Searching crystals that contain nitrogen for a chosen Young's modulus

The target is a Young's modulus of 116.5 GPa, within 8.0 GPa. The candidates are 14 crystals that contain nitrogen. One candidate at a time is calculated with SevenNet-0 in SevenNet. The table below lists one value per candidate. That value is the formation energy, taken from earlier calculations.

```
candidate          formation energy (eV/atom)
GaN (rock salt)                        −0.100
HfTiTaNbN4 (P2/m)                      −1.397
EuSnAsN (P3m1)                         −0.070
Al3GaIn2P2N4 (P1)                      −0.456
Zr2VCN2 (P-3m1)                        −1.142
YInN2 (I4/mmm)                         −0.759
CrInCN (P4/mmm)                         0.612
Ta4NbVN6 (P-6)                         −0.911
AlWN2 (P3m1)                           −0.602
In6PN5 (Cm)                             0.106
TaVN2 (Amm2)                           −0.988
Hf5CN4 (R-3m)                          −1.656
YScAl2N4 (Fmmm)                        −1.352
Lu3Si5N9O (Pbcm)                       −1.618
```

For crystals that contain nitrogen, the formation energy and the Young's modulus tend to move in opposite directions. A higher formation energy usually means a lower Young's modulus. The search uses this pattern. For Zr2VCN2, the first candidate, the Young's modulus is 151.2 GPa. This is above the target. The next candidate should have a higher formation energy. The choice is Ta4NbVN6 (−0.911 eV/atom), which gives 191.2 GPa. The step to Ta4NbVN6 went the wrong way. The rule of thumb does not always hold. The formation energy is one factor among others. Since the result lies above the target, a crystal with a higher formation energy is taken next: Al3GaIn2P2N4, at −0.456 eV/atom, which gives 102.3 GPa. If the last two results are joined by a straight line, the target corresponds to a formation energy of roughly −0.529 eV/atom. Among those not yet calculated, AlWN2 (−0.602 eV/atom) is nearest, and the result is 116.8 GPa. This crystal meets the target of 116.5 GPa. The search ends here.